Among 12 crystals with the cubic perovskite structure, a crystal with a shear modulus of 138.0 GPa, within 4.0 GPa, is sought. Candidates are calculated one after the other with r2SCAN in VASP.

Below, the candidates are listed together with their formation energy, known from earlier calculations.

```
candidate,formation energy (eV/atom)
CsGaCl3,-1.576
BaRuO3,-2.060
LaNbO3,-3.027
BaCrO3,-2.580
GaBiO3,-1.517
GdGaO3,-2.783
BaSiO3,-2.766
CaSiO3,-3.115
CaSnO3,-2.394
CsNbO3,-2.524
CaWO3,-2.470
LaAlO3,-3.685
```

Earlier results for crystals with the cubic perovskite structure show that those with a higher formation energy mostly have a lower shear modulus. This trend is used to guide the choice of candidates. A first calculation was made for CaWO3, giving 56.0 GPa. The value is too low. The search moves to a lower formation energy. For LaAlO3, with −3.685 eV/atom, the result is 140.4 GPa. With this result, the crystal sought is identified, and the search is stopped.